For La2GeI2 (R-3m), we vary the pressure and calculate the density with LDA in CP2K until it meets 6.73 g/cm³, within 0.05 g/cm³. The available runs cover 0, 2, 4, 6 and 8 GPa and no other settings.

Starting at 0 GPa, the calculation gives 5.65 g/cm³.

The current result is too low, and pressure raises the density. The next run therefore uses 2 GPa and yields 6.00 g/cm³.

A straight line through the two latest results meets the target near 6.2 GPa, so the next run uses 6 GPa and returns 6.54 g/cm³.

A straight line through the last two runs reaches the target at about 7.4 GPa. The nearest available setting is 8 GPa, which gives 6.74 g/cm³.

The result matches the target of 6.73 g/cm³ within the tolerance, and the search stops after four runs.